Using PBEsol in VASP, we calculate the minimum direct gap of 9 films with (11-20) faces that contain sulfur one at a time until we find one that reaches 2.18 eV within 0.04 eV. The table below gives the mean nearest-neighbour distance of every candidate, taken from earlier calculations.

```
candidate        crystal structure                   film  mean nearest-neighbour distance (Å)
Cd5TeS4(11-20)                 R3m                  4.2 Å                               2.4811
Zn2SeS(11-20)                  R3m                  3.9 Å                               2.2778
MgZn2S3(11-20)                 R3m                  7.7 Å                               2.2907
CaPbTeS(11-20)                   –  9 Å, S at the surface                               2.8321
BaHfS3(11-20)                 P3m1                  6.7 Å                               2.5121
LaYS3(11-20)                  P3m1                  9.0 Å                               2.6632
InAgS2(11-20)                 P3m1                  4.1 Å                               2.3966
Mg2Zn3S5(11-20)                R3m                  7.7 Å                               2.3040
Cd2SeS(11-20)                 P3m1                  8.4 Å                               2.5097
```

For films with (11-20) faces that contain sulfur, earlier results suggest that the mean nearest-neighbour distance and the minimum direct gap tend to move in opposite directions: a larger mean nearest-neighbour distance mostly comes with a smaller minimum direct gap. This helps us choose among the candidates.

1. Our first choice is Cd5TeS4(11-20), for which we obtain 2.08 eV.
2. To raise the result, a candidate with a smaller mean nearest-neighbour distance is selected: InAgS2(11-20) (2.3966 Å), giving 2.19 eV.

That falls within the tolerance, so the search ends here with this crystal after two runs.